Tuning the volume per atom of RuO2 (rutile) by strain along [110] under uniaxial stress

Target: volume per atom of RuO2 (rutile) equal to 10.664 Å³, within 0.005 Å³. The strain along [110] under uniaxial stress needed is found from PBE calculations in VASP. Only the settings -0.5, 0, +0.5 and +1 % are available for calculation.

The search begins at 0 %, which gives 10.629 Å³. The value so far is too low. Since stretching a crystal usually gives it more volume, the next setting was taken on the side this indicates: +0.5 %, which gave 10.664 Å³. The value is within the tolerance, and the search was stopped here, after two runs.